**Locating the number of layers that sets the density of states near the Fermi level of IrAsI (P3m1)**

Calculations with PBE in Quantum ESPRESSO 7.5 were used to find the number of layers at which IrAsI (P3m1) has a density of states near the Fermi level of 0.62 states/eV per atom, within 0.02 states/eV per atom. Before these calculations, the structures were relaxed with PBE+D3(BJ), which is a different method. Runs can be performed at 1, 2, 3 and 4 layers, and at no other setting.

A first calculation at 3 layers yielded 0.56 states/eV per atom. The value was too low, but one run cannot show the direction. We therefore ran a second calculation at 4 layers and obtained 0.54 states/eV per atom. Since the last step led away from the target, the next run was placed at 1 layer in the opposite direction. It yielded 0.85 states/eV per atom. The target lies between the results at 1 layer and 3 layers, so the next run was at 2 layers, between them. It gave 0.63 states/eV per atom. This lies within the tolerance of the target value. No further runs are needed.

All runs are collected in the following table in chronological order.

```
layers  DOS within 0.2 eV of the Fermi level (states/eV per atom)
3                                                            0.56
4                                                            0.54
1                                                            0.85
2                                                            0.63
```